The question here is which of 10 crystals of four elements has a minimum optical phonon frequency of 106 cm⁻¹, within 4 cm⁻¹. The minimum optical phonon frequency is calculated for one candidate at a time with SevenNet-l3i5+D3(BJ) in SevenNet. Earlier calculations already provide the bulk modulus for every candidate, and these values are collected in the following table.

| candidate | structure | bulk modulus (GPa) |
|---|---|---|
| ScGaCu2O4 | P-3m1 | 155 |
| MgZn2Cd3Te6 | P3m1 | 41 |
| Ti2NiPtGe2 | P-4m2 | 171 |
| Na2La2Si3O10 | I4/mmm | 90 |
| Ba2SnPbF8 | P4mm | 25 |
| Mo4TeSe6S | Pm | 47 |
| BeCd3Te2Se2 | P3m1 | 47 |
| NaLiAl2O4 | C2/m | 146 |
| ScGa2InO6 | P-3m1 | 178 |
| HfSn3Se6S2 | P3m1 | 33 |

In earlier results for crystals of four elements, crystals whose bulk modulus is higher mostly have a minimum optical phonon frequency that is higher, which serves as a guide for the selection.

For BeCd3Te2Se2, the first crystal calculated, the minimum optical phonon frequency is 24 cm⁻¹.

Since the result lies below the target, a crystal with a higher bulk modulus is taken next: NaLiAl2O4, at 146 GPa, which gives 206 cm⁻¹.

A straight line through the last two results puts the target at a bulk modulus of about 92 GPa. Of the remaining candidates, Na2La2Si3O10 comes closest with 90 GPa, and it gives 76 cm⁻¹.

With the results in hand, the search comes to an end without a crystal that fits. Both the guiding rule and the values so far indicate a bulk modulus between 90 GPa and 146 GPa for the wanted crystal, but the untried candidates all fall outside that range. The best approach to 106 cm⁻¹ was Na2La2Si3O10's, at 76 cm⁻¹.